Screening crystals of three elements for a target minimum direct gap

The question is which of 14 crystals of three elements reaches a minimum direct gap of 4.357 eV, with a tolerance of 0.300 eV. Candidates are calculated individually with GLLB-SC in GPAW. Before the present calculations, each structure was relaxed with PBEsol. The mean atomic mass is already known for every candidate and is listed below.

```
candidate,structure,mean atomic mass (u)
NaNO3,R-3c,17
SrCO3,R-3c,30
AgNO3,R-3c,34
Sr2SeS,P4/mmm,72
AlGa2As3,I-4m2,65
ZrSiC2,R3m,36
MgGeAs2,Pna2_1,62
BeSO4,I-4,18
CaMg2N2,P-3m1,23
Mg2AsI,R3m,63
AlGa3P4,I-42m,45
AlIn2P3,P3m1,58
K3NbO8,I-42m,28
CdPbSe2,P3m1,119
```

The candidates are crystals of three elements. For such crystals of three elements, earlier results link a higher mean atomic mass with a smaller minimum direct gap in most cases. The choice relies on this link.

The search starts with MgGeAs2, which gives 1.697 eV. Below target. Next is ZrSiC2, chosen for its lower mean atomic mass (36 u), with the result 2.045 eV. The result is too low, so the next candidate has a lower mean atomic mass: NaNO3, at 17 u. It gives 5.885 eV. Joining the two most recent results by a straight line indicates a mean atomic mass of about 25 u. Among those left, CaMg2N2 (23 u) lies nearest and gives 4.242 eV. The result matches the target of 4.357 eV within the tolerance, so this crystal is the one sought.